The question was which of 12 crystals of three elements came to a maximum zone-centre phonon frequency without LO shift of 355.9 cm⁻¹, within 20.0 cm⁻¹. Candidates were calculated one after the other with PBE in GPAW.

Known from previous calculations, the bulk modulus of the candidates was as follows.

```
candidate         structure  bulk modulus (GPa)
AlInS3                  R-3               81.75
PbTiO3     cubic perovskite              173.93
K4I3Cl                Pm-3m               11.76
MgGeN2                 P3m1              129.57
TaNbBi2                Imm2              111.91
Cu2PdPt                C2/m              172.98
AlGa5As6               C222               63.45
Ga4BiSb3              P-4m2               42.81
Cd2TeSe               P-4m2               40.22
TiTaC2               P4/mmm              292.19
NaNbS2             P6_3/mmc               77.89
Zn2GaNi3             P4/mmm              149.45
```

Guide for the choice: in earlier results for crystals of three elements, those with a higher bulk modulus mostly also had a higher maximum zone-centre phonon frequency without LO shift.

The first crystal calculated was TiTaC2, with a result of 622.9 cm⁻¹. The last result was above the target. Next was PbTiO3, chosen for its lower bulk modulus of 173.93 GPa, and it gave 463.8 cm⁻¹. Linear estimate from the last two results: target at a bulk modulus of about 93.73 GPa. Closest remaining candidate was AlInS3 (81.75 GPa). Result: 361.5 cm⁻¹. That matched the target of 355.9 cm⁻¹ within the tolerance, and the search among crystals stopped here.